## Search over pressure for a prescribed mean nearest-neighbour distance of PdTe2 (CdI2 type)

This search determines the pressure that brings the mean nearest-neighbour distance of PdTe2 (CdI2 type) to 2.710 Å, within 0.002 Å. Calculations use rSCAN and are performed in VASP. Runs are available only at the following settings: 0, 1.5, 3 and 6 GPa.

The first run is made at 0 GPa and gives 2.719 Å. Because pressure usually brings the atoms closer together, and the value obtained so far is too high, the search moves to 3 GPa. This run gives 2.701 Å. Assuming a linear dependence between the last two runs gives 1.5 GPa. The closest setting available, 1.5 GPa, yields 2.710 Å. This value lies within the tolerance around the target of 2.710 Å, so the search stops here.